### Screening of crystals of space group Fmmm for a specified density

Using r2SCAN in VASP 6.6.1, we calculated the density for one candidate at a time in order to find which of 14 crystals of space group Fmmm reaches 15.71 g/cm³ within 0.70 g/cm³.

The mean atomic mass, which is already known for every candidate, is listed below.

```
candidate  mean atomic mass (u)
B                         10.81
Te                       127.60
Sr                        87.62
Ti                        47.87
Pd                       106.42
Ta                       180.95
V                         50.94
In                       114.82
Sb                       121.76
Y                         88.91
Cr                        52.00
Re                       186.21
W                        183.84
ZrB2                      37.61
```

Among crystals of space group Fmmm, earlier results show that a higher mean atomic mass generally goes with a higher density. This trend guided the choice of candidates.

The initial candidate was Sb, whose density came out at 7.51 g/cm³. The result lies below the target. The next candidate, Re, has a higher mean atomic mass (186.21 u) and gave 19.60 g/cm³. Fitting a straight line to the last two results suggests a mean atomic mass of roughly 165.47 u. Ta, at 180.95 u, is the closest of the candidates left and gave 15.91 g/cm³. This crystal thus satisfies the target of 15.71 g/cm³ and concludes the search.